### BaTiO3 (R3m): steering its band gap with the biaxial strain in the (0001) plane

Calculations with PBE in ABINIT 10.8.3 are used to find the biaxial strain in the (0001) plane at which the band gap of BaTiO3 (R3m) comes to 2.427 eV, within 0.006 eV. The atomic positions and cell shapes were taken from r2SCAN relaxations done beforehand. The available runs cover 0, +0.5, +1 and +1.5 % and nothing in between.

The first run, at 0 %, gives 2.346 eV.

With the first run at an extreme setting already falling short, the search can move in one direction only. It continues with +1 % and obtains 2.423 eV.

With the target reached within the tolerance, no further runs are needed. In total the search took two runs.